### Locating the share of Pb replaced by Mg that yields a desired density for PbSe (rock salt)

Using VASP with SCAN, we search for the share of Pb replaced by Mg that brings the density of PbSe (rock salt) to 8.1 g/cm³ within 0.2 g/cm³. The accessible settings are restricted to 0, 25, 50, 75 and 100 %.

We start at 50 % and obtain 6.4 g/cm³. With the result below the target and only one point available, a run at 100 % tests the direction. It returns 4.2 g/cm³. From a straight line through the last two runs, the target lies near 11 %. Running at the nearest setting, 0 %, yields 8.2 g/cm³. The search is complete after three runs, since this value matches the target within the tolerance.